The question addressed here is which biaxial strain in the (001) plane gives ZnSiO3 (Ibam) a volume per atom of 14.638 Å³, to within 0.050 Å³. Runs are carried out with PBEsol in GPAW 26.7.0. It should be borne in mind that the workflow permits runs at -1.5, 0, +1.5 and +3 % alone.

Starting at 0 % yields 14.147 Å³. It is known that stretching a crystal usually gives it more volume. With the present value too low, the search therefore moves to +3 %, which returns 14.652 Å³. This run, at +3 %, gives 14.652 Å³, which is close enough to 14.638 Å³. The search took two runs.